This memo describes a search for the biaxial strain in the (100) plane at which Hf3Ti2N5 (C2/m) has a mean nearest-neighbour distance of 2.1716 Å, within 0.0010 Å. Each run is a calculation with PET-OMAD-S in UPET 0.3.1. Runs are possible at -1.5, -0.75, 0, +0.75 and +1.5 % and at no other setting.

The search begins at 0 %. The result is 2.1641 Å. The value so far is too low. Since stretching a crystal usually moves its atoms apart, the next run moves to +1.5 %, which gives 2.1717 Å.

That is within the accepted range of the target, so the search finishes here. If one interpolates between the runs, the 2.1716 Å mark would be hit at roughly +1.480 %.